Effect of pressure on the band gap of GaB2PN2 (P3m1)

This section determines, by LDA calculations in SIESTA 5.4.2, the pressure for which the band gap of GaB2PN2 (P3m1) is 0.49 eV, within 0.01 eV. These calculations used structures relaxed in advance with PBEsol. Calculations can be carried out only at the following settings: 0, 4, 8, 12 and 16 GPa.

Starting at 0 GPa, the calculation gives 0.73 eV. At the limit of the range the value obtained was higher than required. The search therefore moves inward to 8 GPa, for which the calculation gives 0.61 eV.

The straight line through the two most recent points crosses the target at about 16.0 GPa. A run at 16 GPa, the nearest available setting, gives 0.49 eV. This result lies within the tolerance, and the search ended.